**Adjustment of the lattice parameter a of H5C5N3O (P-1) through the pressure**

Calculations with HSE06+D3(BJ), performed in the unnamed plane-wave code, are used to find the pressure that brings the lattice parameter a of H5C5N3O (P-1) to 4.939 Å within 0.020 Å. The settings accessible to the calculations are restricted to 0, 2, 4, 6 and 8 GPa.

At 0 GPa, a value of 5.123 Å is obtained.
Because pressure usually shortens the lattice parameters, and the current value is too high, the search was moved to 2 GPa. There, 4.942 Å was obtained.
The target value, 4.939 Å, is thus reached within the tolerance, and the search was stopped.